One candidate at a time, calculations with PBE in VASP 6.6.1 determine the volume per atom until one of 8 crystals that contain zirconium gives 11.79 Å³ within 0.20 Å³.

For every candidate, the mean atomic mass is already known and appears in the table.

| candidate | mean atomic mass (u) |
|---|---|
| ZrTiO4 (I-4m2) | 33.85 |
| Zr2Co2SbAs (R3m) | 82.83 |
| Zr3Ni2PdSi3 (P3m1) | 64.64 |
| ZrVMn (Imma) | 65.70 |
| Ho2Zr7Co2Ge4 (P4/mbm) | 91.79 |
| BaCaZrTiO6 (F-43m) | 41.25 |
| Y3ZrFe14B6 (P6/mmm) | 50.19 |
| ZrHfPdP (P2_1/m) | 101.78 |

The search relies on a trend from earlier results for crystals that contain zirconium: where the mean atomic mass is higher, the volume per atom is mostly larger as well.

A calculation for ZrHfPdP, the first candidate, gives a volume per atom of 18.05 Å³. The result exceeds the target. The search moves to a lower mean atomic mass and takes Y3ZrFe14B6 (50.19 u), which gives 11.90 Å³. This matches the target of 11.79 Å³, and the search ends after two runs.